## Finding the pressure that gives TiAl (P4/mmm) a target minimum optical phonon frequency

Using PET-OMAD-S in UPET, we looked for the pressure at which the minimum optical phonon frequency of TiAl (P4/mmm) equals 287.21 cm⁻¹ to within 1.00 cm⁻¹. Only the settings 0, 2, 4, 6 and 8 GPa are available for runs, so the search is limited to these.

The search begins at 2 GPa, where the value is 274.75 cm⁻¹.

Because the result is too low and the trend is not yet known, a second calculation follows at 6 GPa, with 287.53 cm⁻¹.

That is close enough to the target of 287.21 cm⁻¹, and no further runs are needed.

An interpolation between the runs places the exact value of 287.21 cm⁻¹ at about 5.90 GPa.